Tuning the lattice parameter c of KLaSn2O6 (P4/mmm) by varying the pressure

I wanted to know at which pressure the lattice parameter c of KLaSn2O6 (P4/mmm) would come to 8.1108 Å, within 0.0080 Å. This was worked out with CHGNet 0.3.0 calculations in the chgnet package. We were able to run the calculations at 0, 2.5, 5, 7.5 and 10 GPa and at no other settings.

The first run, at 0 GPa, gave 8.2613 Å. At this point the value was too high. From physics, pressure usually shortens the lattice parameters. Following this, 5 GPa was run next and gave 8.1827 Å.

A straight line through the last two runs reached the target at about 9.6 GPa. The nearest available setting was 10 GPa, which gave 8.1113 Å. This result was close enough to the target of 8.1108 Å, and the search was stopped after three runs.